### Which thickness of a film with (100) faces gives MgZnO2 (Pmn2_1) the wanted minimum direct gap

Goal: a minimum direct gap of 2.36 eV for MgZnO2 (Pmn2_1), within 0.01 eV, by choice of thickness of a film with (100) faces. The runs are done with PW91 in SIESTA 5.4.2. Before the calculations, each structure was relaxed using PBEsol. The calculations can be set up for the following settings and no others: 4.9, 6.5, 8.2 and 9.8 Å.

Starting at 6.5 Å gives 2.42 eV.
This is too high, and one run does not show which way to go. A second run at 9.8 Å gives 2.31 eV.
The target lies between the results at 6.5 Å and 9.8 Å, so the next run is at 8.2 Å. It gives 2.36 eV.
This meets the target of 2.36 eV within the tolerance, and the search stops.